We want the pressure at which SrSnS3 (R3m) has a lattice parameter a of 4.00 Å. A deviation of up to 0.01 Å is acceptable. The calculations use rev-vdW-DF2 in CP2K 2026.2. Only the settings 0, 1.5, 3, 4.5 and 6 GPa are open to us.

The first run, at 0 GPa, gives 4.12 Å. So far the value is too high. We know that pressure usually shortens the lattice parameters. The search therefore moves to 3 GPa. The result is 4.06 Å. Fitting a straight line to the last two runs gives about 6.0 GPa. So the next run is at 6 GPa. It gives 4.00 Å. The target was 4.00 Å. This result lies within the tolerance, so we stop after three runs.